The aim is to identify, among 14 crystals of three elements, a crystal whose shear modulus is 52.7 GPa within 4.0 GPa. Candidates are calculated sequentially with PBE, using SIESTA 5.4.2. The candidates and their volume per atom, known from earlier calculations, are as follows.

```
candidate                  volume per atom (Å³)
Ti2ZnSn (Pmmm)                           17.602
ZnHgS2 (P3m1)                            23.908
InAg2Sn (Cmmm)                           21.810
KCoF3 (cubic perovskite)                 13.688
Li2LaIn (Heusler)                        23.014
LiCoO2 (R-3m)                             8.259
ZrSO (P2_13)                             15.797
TaAgRu2 (Heusler)                        15.730
LaAlO3 (cubic perovskite)                11.160
BaTiO3 (cubic perovskite)                13.083
MgGeN2 (R3m)                             12.556
HfGeO4 (Cmmm)                            11.451
HfCuN2 (P3m1)                            12.045
Cd2HgTe3 (I-4m2)                         35.853
```

Earlier results for crystals of three elements show that those with a larger volume per atom mostly have a lower shear modulus. This guides the choice of candidates.

The search begins with MgGeN2, which gives 65.9 GPa. With the value too high, the next choice is TaAgRu2, whose volume per atom of 15.730 Å³ is larger. The calculation gives 63.9 GPa. From the last two results, a linear estimate locates the target at a volume per atom of about 33.504 Å³. Cd2HgTe3, at 35.853 Å³, is the closest candidate left and gives 12.0 GPa. A linear estimate from the last two results puts the target near a volume per atom of 20.073 Å³. The nearest remaining candidate is InAg2Sn (21.810 Å³), which yields 5.9 GPa. Contrary to expectation from the volume per atom, the result for InAg2Sn is further from the target. The search proceeds with the remaining candidates. As the result lies below the target, ZrSO is chosen next for its smaller volume per atom of 15.797 Å³. It yields 51.6 GPa. The result agrees with the target of 52.7 GPa within the tolerance, and this crystal is therefore the one that was sought.